**Determination of the biaxial strain in the (001) plane at which AlBN2 (Pca2_1) attains a specified density**

Calculations with PET-OMAD-S in UPET 0.3.1 are carried out at several values of the biaxial strain in the (001) plane until the density of AlBN2 (Pca2_1) lies within 0.010 g/cm³ of 3.499 g/cm³. Calculations are available at the following settings only: -3, -1.5, 0, +1.5 and +3 %.

At +3 %, the starting point, the result is 3.388 g/cm³. The value so far is too low. Since stretching a crystal usually lowers its density, the next setting is 0 %, which gives 3.498 g/cm³. The result meets the target within the tolerance, and the search stops here, after two runs.